**Finding the biaxial strain in the (110) plane that gives InAs (zinc blende) the wanted volume per atom**

This entry searches for the biaxial strain in the (110) plane at which the volume per atom of InAs (zinc blende) is 27.30 Å³, allowing 0.03 Å³. LDA calculations in CP2K 2026.2 supply the values. The setup allows runs at -1.5, -1, -0.5 and 0 %, with no settings in between or beyond these.

At 0 % the result is 27.64 Å³. The value so far is too high. Since stretching a crystal usually gives it more volume, the next run moves to -0.5 %, which gives 27.48 Å³. A linear estimate from the last two points puts the target near -1.06 %. I run at -1 %, the closest setting, and get 27.31 Å³. With this result inside the tolerance, the search is complete after three runs.

The table below lists all runs described above, in the order in which they were made.

```
strain (%),volume per atom (Å³)
0,27.64
-0.5,27.48
-1,27.31
```